Which of 14 crystals of three elements reaches a minimum direct gap of 2.5 eV, within 0.1 eV? We compute candidates one by one using r2SCAN in VASP. Before these calculations, another method, PBEsol, relaxes the crystal structures. Each candidate comes with a known mean atomic mass, as follows:

| candidate | mean atomic mass (u) |
|---|---|
| AlBP2 (R3m) | 24.93 |
| Sc2InN3 (P-3m1) | 41.13 |
| Sr3GaN3 (P6_3/m) | 53.51 |
| OsSnO (Pmn2_1) | 108.31 |
| Ge2SiN4 (Cc) | 32.77 |
| Si3GeC4 (Cm) | 25.62 |
| Mg4Ta2S9 (P-3c1) | 49.84 |
| AlGa2As3 (Imm2) | 65.20 |
| Si3Sb4O12 (I-43d) | 40.17 |
| Y3TaO7 (C222_1) | 50.88 |
| MgGeO3 (C2/c) | 28.99 |
| Ti3SnO8 (P-4) | 32.53 |
| Zn2SiO4 (I-42d) | 31.83 |
| HfSi5Ge6 (P3m1) | 62.89 |

Earlier results for crystals of three elements show that those with a higher mean atomic mass mostly have a smaller minimum direct gap. This guides the choice of candidates. Zn2SiO4 goes first, with a minimum direct gap of 3.5 eV. The result lies above the target. Next is Mg4Ta2S9, whose mean atomic mass is higher (49.84 u), and it yields 1.4 eV. We fit a straight line to the last two results and find a mean atomic mass of about 40.41 u. Among the rest, Si3Sb4O12 (40.17 u) is nearest. It gives 4.5 eV. Since the value is too high, we try Sc2InN3, which has a higher mean atomic mass (41.13 u). Result: 2.5 eV. The result meets the target of 2.5 eV, so this crystal is the answer.